# Finding the biaxial strain in the (110) plane that gives RuSn2 (I4/mcm) a set in-plane stress

UPET calculations with PET-OMAD-S guide the search. The target is an in-plane stress of 3.889 GPa for RuSn2 (I4/mcm), within 0.400 GPa. We vary the biaxial strain in the (110) plane. We restrict the search to the settings we can compute, which are -2, -1, +1 and +2 %.

We begin with -2 %. This gives -4.999 GPa.
Our current result is too low. Because more stretching needs more tensile stress, we choose -1 % next. That run gives -2.343 GPa.
The linear estimate from the last two runs is about +1.3 %. The nearest setting we can use is +1 %. The result is 2.092 GPa.
A straight line through the last two runs reaches the target at about +1.8 %. The nearest available setting is +2 %. It gives 3.986 GPa.
This meets the target of 3.889 GPa. The search ends.